### Searching among crystals of space group P4mm for a given minimum direct gap

We have 8 crystals of space group P4mm and want one with a minimum direct gap of 2.129 eV, allowing 0.040 eV. Calculations with r2SCAN in VASP 6.6.1 are made for one candidate at a time. The formation energy of each candidate is known from earlier calculations and is listed below.

| candidate | formation energy (eV/atom) |
|---|---|
| CaTiPb2O6 | −2.2090 |
| CaSnO3 | −2.4082 |
| LaAg2SbSe2O2 | −1.4221 |
| SnPbI2F2 | −1.6281 |
| Ti2GePbO6 | −2.4913 |
| SnPbCl2F2 | −1.8970 |
| SnPbBr2F2 | −1.7949 |
| HfSnPb2O6 | −2.2348 |

To choose the next candidate, we use a trend seen in earlier results for crystals of space group P4mm: where the formation energy is higher, the minimum direct gap is mostly smaller.

Starting with CaSnO3, we obtain 3.199 eV. The value lies above the target. Moving to a higher formation energy, we calculate SnPbCl2F2, whose formation energy is −1.8970 eV/atom, and get 3.526 eV. The result for SnPbCl2F2 moved away from the target, against the rule of thumb, so the formation energy is not all that counts. We continue the search. Since we are above the target, we choose a crystal with a higher formation energy. SnPbI2F2, at −1.6281 eV/atom, gives 2.163 eV. This crystal meets the requirement, which completes the search.